**Effective hole mass as a selection criterion within crystals that contain arsenic**

The question here is which of 8 crystals that contain arsenic has an effective hole mass of 0.37 mₑ, within 0.01 mₑ. The effective hole mass was calculated with r2SCAN in VASP, for one candidate at a time. The following table lists the minimum direct gap of each candidate, taken from earlier calculations.

```
candidate	minimum direct gap (eV)
Ca2ZnAs2 (I4/mmm)	1.21
Ga2InAs3 (I-4m2)	0.47
Zn2SiGeAs4 (Pc)	1.10
B5Sb3As2 (Imm2)	0.91
Al2InAs3 (P3m1)	1.37
Al4SbAs2P (I-4)	1.45
Al4As3P (Cm)	2.19
Ga5SbAs2P2 (Imm2)	0.84
```

Earlier results for crystals that contain arsenic show that those with a larger minimum direct gap mostly have a larger effective hole mass. We use this to guide the choice of candidates. The first candidate is Zn2SiGeAs4, whose effective hole mass comes out as 0.18 mₑ. This is below the target, so we turned to Al4As3P, whose minimum direct gap of 2.19 eV is larger. Its result is 0.36 mₑ. The search is complete: this is the crystal being looked for.